We ask what pressure brings the effective electron mass of La2AlGaO6 (R-3) to 1.14 mₑ, allowing a deviation of 0.04 mₑ. The answer is sought through calculations with PBE in VASP. At our disposal are runs at the settings 0, 5, 10, 15 and 20 GPa and at no others, and it is within this set that the answer has to be found.

We begin at 0 GPa, where the calculation gives 1.99 mₑ.
The search began at an end of the available settings, where the result proved too high. With every remaining option on the opposite side, the natural next step was 10 GPa, and it produced 1.41 mₑ.
Drawing a straight line through the last two points, one expects the target near 14.7 GPa. The run at 15 GPa, the nearest setting to this, yields 1.23 mₑ.
This is closer, though not yet close enough, so we continue in the same direction to 20 GPa, where the result is 1.12 mₑ.
The value is within the tolerance, so the search stops at this point.